Target electron affinity for AuBr (P4_2/ncm): search over number of layers

The aim is to find the number of layers at which the electron affinity of AuBr (P4_2/ncm) reaches 3.542 eV, within 0.020 eV. This is determined by calculations with r2SCAN+D3(BJ) in VASP. Runs can be performed at 1, 2, 3 and 4 layers, and at no other setting.

The search starts at 4 layers, with a result of 3.587 eV. The first run used the extreme setting at one end of the available range, and its value was already too high. Only settings on one side of it could therefore bring the value down, and the next run used 3 layers, which gave 3.543 eV. This lies within the tolerance of the target value, and the search ends here.